Which of 11 crystals that contain tellurium has a band gap of 1.754 eV, within 0.060 eV? The band gap is calculated with mBJ in VASP, one candidate at a time. The geometries come from an earlier relaxation with PBEsol. Already known for all candidates is the mean atomic mass, listed below.

```
candidate,mean atomic mass (u)
ZnCdTe2 (R3m),108
Zn3Hg3Te4Se2 (Cm),122
LiZnPTe4 (I-4),88
Ba2ZnTeO6 (Fm-3m),56
Mg8TeSe4S3 (R-3m),46
Hg2TeS (P3m1),140
PbPTe3 (P2_1/c),124
OsSnTe (Pmn2_1),146
MgCd2Te3 (P3m1),105
Cd4TeSe2S (Pmm2),96
Cd4TeS3 (Cm),84
```

Earlier results for crystals that contain tellurium show that those with a higher mean atomic mass mostly have a smaller band gap, which helps guide the choice.

Candidate one is Hg2TeS, and it gives 0.000 eV. Below target. Next is Cd4TeS3, chosen for its lower mean atomic mass (84 u), and it gives 1.733 eV. This is the crystal we were looking for, found after two runs.